The aim of this search is a minimum direct gap of 1.2 eV within 0.1 eV among 9 crystals that contain tin. The minimum direct gap of each candidate was calculated individually with PBEsol0 in PySCF. Prior to these calculations, the crystal structures were relaxed with PBE. The following table lists the mean atomic mass of each candidate, which was known before the search.

```
candidate     structure  mean atomic mass (u)
Ge2Sn2Te3S           Cm                 99.69
SiSnC2           P6_3mc                 42.70
SiSn        zinc blende                 73.40
SnPbSe2            R-3m                120.96
GeSnO3             Amm2                 47.87
SnTe          rock salt                123.16
SnPb3S4          P4/mmm                108.57
Si2SnC3            P3m1                 35.15
CsSnI2Cl           Pmmm                108.17
```

Among crystals that contain tin, a higher mean atomic mass has mostly gone with a smaller minimum direct gap in earlier results, and I chose candidates accordingly. The minimum direct gap of CsSnI2Cl, the first candidate, is 3.1 eV. Because this is too high, I picked SnTe next, with a higher mean atomic mass (123.16 u). The calculation yields 0.8 eV. A linear estimate from the last two points gives a mean atomic mass of about 120.55 u, so I chose SnPbSe2, whose mean atomic mass of 120.96 u is the nearest among the remaining candidates. This gives 0.8 eV. The value is below the target. Moving to a lower mean atomic mass, I calculated SnPb3S4, whose mean atomic mass is 108.57 u, and found 1.0 eV. Based on the results so far and the rule that guided the search, the crystal I was looking for should have a mean atomic mass between 108.17 u and 108.57 u. None of the candidates I had not yet tried falls in that range, so I ended the search after four runs. The closest result was that of SnPb3S4, with 1.0 eV.